This memo sets out a search among 9 films that contain carbon for a surface energy of 1.86 J/m² within 0.10 J/m², calculating one candidate at a time with PBEsol in VASP.

Values of mean nearest-neighbour distance from earlier calculations are available for all candidates and are given here.

```
candidate       crystal structure    film  mean nearest-neighbour distance (Å)
KLaC2O6(010)                   Cm  10.4 Å                                 1.54
CsCNO(100)                   Pnma  11.7 Å                                 1.67
Ta2NbC3(10-10)              P-3m1   8.2 Å                                 2.08
TaNbC2(110)                P4/mmm   4.5 Å                                 2.13
ZrTaC2(110)                P4/mmm   6.8 Å                                 2.22
Hf4CN3(010)                  C2/m   6.4 Å                                 2.14
TaMoC2(100)                  Imm2   5.9 Å                                 2.08
CO2(0001)                  P3_121   7.7 Å                                 1.33
Al2CS(11-20)                  R3m  10.2 Å                                 1.97
```

In films that contain carbon, earlier calculations show the surface energy tending to be higher when the mean nearest-neighbour distance is larger. Candidates are chosen with this in mind.

Starting with Al2CS(11-20), the surface energy comes out at 1.16 J/m².

This is below the target, so a crystal with a larger mean nearest-neighbour distance was chosen next: TaNbC2(110), whose mean nearest-neighbour distance is 2.13 Å. It gives 1.93 J/m².

This crystal fits the target, and the search stops here.